We have 12 crystals that contain copper and want one with a minimum direct gap of 2.67 eV, within 0.08 eV. The minimum direct gap is calculated for one candidate at a time, with GFN1-xTB using tblite 0.8.0.

For each candidate we already know the mean atomic mass, as the following table shows.

| candidate | structure | mean atomic mass (u) |
|---|---|---|
| CuBr | zinc blende | 71.7 |
| CuAg3I4 | P-43m | 111.8 |
| Cu4BrCl3 | P4/mmm | 55.1 |
| Cu3BrCl2 | Immm | 56.9 |
| CuBr | P6_3/mmc | 71.7 |
| CuBr | rock salt | 71.7 |
| CuCl | CsCl type | 49.5 |
| Cu5Cl4F | I4/mmm | 47.9 |
| CuCl | wurtzite | 49.5 |
| CuAg3I4 | R-3m | 111.8 |
| Cu2HgI4 | I-42m | 119.3 |
| CuBr | wurtzite | 71.7 |

For crystals that contain copper, a higher mean atomic mass has mostly gone together with a larger minimum direct gap in earlier results. We use this to decide which candidate to try. The first candidate is Cu2HgI4, with a minimum direct gap of 2.87 eV. This is too high, so a crystal with a lower mean atomic mass comes next: CuAg3I4 (P-43m), with 111.8 u. It gives 2.65 eV. This matches the target within the tolerance, so this crystal is the one we were looking for.